## Which of the crystals that contain titanium has the wanted longitudinal speed of sound?

Here we search among 11 crystals that contain titanium for one with a longitudinal speed of sound of 7.25 km/s, within 0.20 km/s. Each candidate is calculated in turn with PBEsol in the unnamed code. From earlier calculations, the mean nearest-neighbour distance of each candidate is already known, and the table below lists these values.

```
candidate,mean nearest-neighbour distance (Å)
HfTi2N3 (I4/mmm),2.0872
TiTaRuW (F-43m),2.7075
ZrTiSi3Ge (C2),2.6060
Mg2HfTiO6 (R3),1.9662
ZrTiVN3 (P3m1),2.1170
TiTaW2 (Cmm2),2.7151
TiTaAlMo (P4mm),2.7295
TiTaW2 (P4/mmm),2.7527
MgTiTa2O8 (P2),1.9247
Ti3SiC2 (P6_3/mmc),2.1904
HfTiSi (P6_3/mmc),2.6576
```

Earlier results for crystals that contain titanium show that those with a larger mean nearest-neighbour distance mostly have a lower longitudinal speed of sound, and we use this to guide the choice. For the first candidate, TiTaAlMo, the calculation gives 5.49 km/s. To bring the result up, we choose Ti3SiC2, whose mean nearest-neighbour distance is smaller at 2.1904 Å. The calculation gives 9.28 km/s. Too high, so we move to a larger mean nearest-neighbour distance and try ZrTiSi3Ge (2.6060 Å). Its result is 7.18 km/s. This is the crystal we were looking for, and the search ends here.